### Selecting from films with (010) faces that contain selenium by surface energy

Which of 15 films with (010) faces that contain selenium has a surface energy of 0.44 J/m², to within 0.02 J/m²? We calculate the surface energy with Stillinger-Weber in LAMMPS 22 Jul 2025, one candidate at a time.

For each candidate, the table lists the mean nearest-neighbour distance from earlier calculations.

| candidate | crystal structure | film | mean nearest-neighbour distance (Å) |
|---|---|---|---|
| ZnCdSeS(010) | Pmc2_1 | 21.1 Å | 2.4441 |
| Zn2Cd3Se3S2(010) | Cm | 8.3 Å | 2.4488 |
| Cd3TeSeS(010) | Imm2 | 8.9 Å | 2.6094 |
| Zn2Cd3TeSe4(010) | Cm | 8.6 Å | 2.5401 |
| Zn6Se5S(010) | Cm | 6.0 Å | 2.4158 |
| Cd4Te2SeS(010) | Cm | 11.0 Å | 2.6231 |
| Hg6Te5Se(010) | Cm | 20.5 Å | 2.7300 |
| Cd3SeS2(010) | Imm2 | 18.8 Å | 2.5418 |
| Cd5Se2S3(010) | Cm | 8.5 Å | 2.5448 |
| ZnCdHg4Se6(010) | Cm | 12.8 Å | 2.5575 |
| Cd4SeS3(010) | Cm | 10.6 Å | 2.5371 |
| Zn2SeS(010) | Cm | 9.7 Å | 2.3822 |
| Cd3Te2Se(010) | Imm2 | 20.6 Å | 2.6887 |
| ZnHg3Te2Se2(010) | Cm | 10.9 Å | 2.5995 |
| ZnCd3Te2Se2(010) | Cm | 11.1 Å | 2.5996 |

To choose the next candidate, we use a trend seen in earlier results for films with (010) faces that contain selenium: where the mean nearest-neighbour distance is larger, the surface energy is mostly lower.

The first candidate is Zn2SeS(010), and its surface energy comes out as 1.05 J/m². Since we are above the target, we choose a crystal with a larger mean nearest-neighbour distance. Hg6Te5Se(010), at 2.7300 Å, gives 0.43 J/m². This is the crystal we were looking for, and the search ends here after two runs.